This section searches 8 crystals of space group R-3 that contain oxygen for a minimum direct gap of 2.9 eV within 0.1 eV. Each candidate is calculated in turn with r2SCAN+D3(BJ)-ATM in the unnamed plane-wave code.

Previous calculations already determine the formation energy for every candidate, which the table summarises.

| candidate | formation energy (eV/atom) |
|---|---|
| Ba2TaBiO6 | −2.81 |
| Li2TaNbO6 | −2.87 |
| Sc3InO6 | −3.36 |
| Ga3InO6 | −2.01 |
| Sc6TeO12 | −3.38 |
| TeSeO6 | −0.60 |
| TiZnO3 | −2.68 |
| Al3InO6 | −2.89 |

Earlier results for crystals of space group R-3 that contain oxygen show that those with a higher formation energy mostly have a smaller minimum direct gap. This guides the choice of candidates.

The first candidate is Al3InO6, and its minimum direct gap comes out as 4.7 eV.

We continue with TeSeO6, whose formation energy is higher at −0.60 eV/atom, because the last result is too high. This yields 1.7 eV.

The result is too low. A lower formation energy points to Ga3InO6, with −2.01 eV/atom, and the calculation gives 3.0 eV.

With this value within the tolerance, the search has found its crystal after three runs.